This section seeks the biaxial strain in the (001) plane that brings the Fermi velocity of VB (Cmcm) to 4.053 ×10⁵ m/s, within 0.003 ×10⁵ m/s. The calculations are done with SCAN in VASP 6.6.1. Relaxed structures were taken from a prior step with PBE. Only the settings -0.75, 0, +0.75 and +1.5 % were available for the runs.

A first run is made at +1.5 % and gives 3.949 ×10⁵ m/s. Because the opening run already used the outermost setting and came out too low, the search could move in one direction only. The next run used +0.75 %, with the result 4.003 ×10⁵ m/s. From a straight line through the last two points, about +0.06 % should reach the target. Running at the nearest setting, 0 %, gives 4.044 ×10⁵ m/s. Since the last step did not go far enough, −0.75 % comes next, giving 4.059 ×10⁵ m/s. No setting reaches the target. The neighbouring settings −0.75 % and 0 % give results on either side of 4.053 ×10⁵ m/s, but neither lies within the tolerance. The closer of the two is −0.75 %, with 4.059 ×10⁵ m/s. A straight line between the two results reaches the target at about −0.45 %.